**Finding the biaxial strain in the (0001) plane that gives SiO2 (P3_121) a target minimum direct gap**

At which biaxial strain in the (0001) plane does the minimum direct gap of SiO2 (P3_121) come to 6.132 eV, within 0.005 eV? To answer this, PBE calculations are run in CP2K 2026.2 at several settings. The calculations start from structures that were relaxed earlier with PBEsol. The set of settings for which runs can be carried out is fixed to -3, -2, -1 and 0 %.

At 0 %, the first calculation gives 6.091 eV.

Because the first run was made at an extreme setting and came out too low, every remaining choice lies on one side of it. The workflow therefore moves to −1 %, and this run returns 6.129 eV.

This result is within the tolerance, so the search ends here.